## Films that contain platinum: selection by work function

Among 9 films that contain platinum, a crystal is sought whose work function equals 4.7 eV, within 0.1 eV. Each candidate is calculated in turn with PBEsol in SIESTA 5.4.2. Each candidate's mean nearest-neighbour distance, from earlier calculations, appears in the table below.

<table>
<tr><th>candidate</th><th>crystal structure</th><th>film</th><th>mean nearest-neighbour distance (Å)</th></tr>
<tr><td>PtBi(10-10)</td><td>NiAs type</td><td>11.3 Å</td><td>2.78</td></tr>
<tr><td>PtO(101)</td><td>P4_2/mmc</td><td>5.3 Å</td><td>1.89</td></tr>
<tr><td>PtSi(010)</td><td>Pnma</td><td>5.4 Å</td><td>2.39</td></tr>
<tr><td>NiPt2Te3(100)</td><td>–</td><td>8 Å, Te at the surface</td><td>2.51</td></tr>
<tr><td>Zr2PtSi(001)</td><td>–</td><td>8 Å, Si at the surface</td><td>2.70</td></tr>
<tr><td>In2Pt(111)</td><td>antifluorite</td><td>7.5 Å</td><td>2.77</td></tr>
<tr><td>YPt(010)</td><td>Pnma</td><td>9.0 Å</td><td>2.83</td></tr>
<tr><td>ZrPt(001)</td><td>–</td><td>8 Å, Pt at the surface</td><td>2.68</td></tr>
<tr><td>PtSn4(110)</td><td>Ccce</td><td>5.6 Å</td><td>2.69</td></tr>
</table>

Earlier results for films that contain platinum show that those with a larger mean nearest-neighbour distance mostly have a smaller work function, and this guides the choice. First in line is PtO(101). Its calculated work function is 5.5 eV. A larger mean nearest-neighbour distance is needed after this high result, and PtSi(010), at 2.39 Å, is calculated next, giving 4.8 eV. This crystal is therefore the one sought, and the search ends.